# Selection of crystals that contain germanium by maximum zone-centre phonon frequency without LO shift

The question considered here is which of 13 crystals that contain germanium has a maximum zone-centre phonon frequency without LO shift of 891 cm⁻¹, within 20 cm⁻¹. The maximum zone-centre phonon frequency without LO shift is calculated for one candidate at a time with PET-MAD-S 1.6 in UPET 0.3.1. For each of the candidates, the bulk modulus is already known from previous calculations and is shown below.

```
candidate	bulk modulus (GPa)
Si5Ge6Sn (P3m1)	72.6
Y4Al4SiGe3 (Amm2)	81.6
BeAg2GeS4 (I-4)	64.0
InAu3Ge4 (P-3m1)	66.4
HfGe5N8 (I-4)	186.9
Zr3NbSi2Ge2 (Pm)	131.3
Si4GeC5 (R3m)	202.1
CuAgHgGeS4 (I-4)	62.6
ZrSi3Ge4 (Cm)	79.5
W2MoSi3Ge3 (I4mm)	183.1
Si3Ge5Pb2 (I-4m2)	61.3
Hf2ZnGeP4 (I-4)	64.0
Si5GeSnC5 (Cm)	172.1
```

Earlier results for crystals that contain germanium show that those with a higher bulk modulus mostly have a higher maximum zone-centre phonon frequency without LO shift. This guides the choice of candidates.

For CuAgHgGeS4, the first candidate, the calculation yields 347 cm⁻¹. This is too low, so a crystal with a higher bulk modulus is taken next: HfGe5N8, whose bulk modulus is 186.9 GPa. It gives 878 cm⁻¹. Since this result is within the tolerance, the crystal in question is the one looked for.